Using r2SCAN in VASP, I searched for the pressure at which ZrO (P-62m) has a lattice parameter c of 3.1408 Å, to within 0.0030 Å. The available runs cover 0, 5, 10, 15 and 20 GPa and nothing in between.

At 0 GPa the result is 3.1940 Å. With the value too high, I used what is known from physics: pressure usually shortens the lattice parameters. That pointed me to 5 GPa, and the run gave 3.1737 Å.

From a straight line through the last two runs I expect the target near 13.1 GPa, so I go to 15 GPa, the closest available. The result is 3.1414 Å. This lies close enough to the target of 3.1408 Å, and I stopped after three runs.

All runs described above are listed below in the order I made them.

| pressure (GPa) | c (Å) |
|---|---|
| 0 | 3.1940 |
| 5 | 3.1737 |
| 15 | 3.1414 |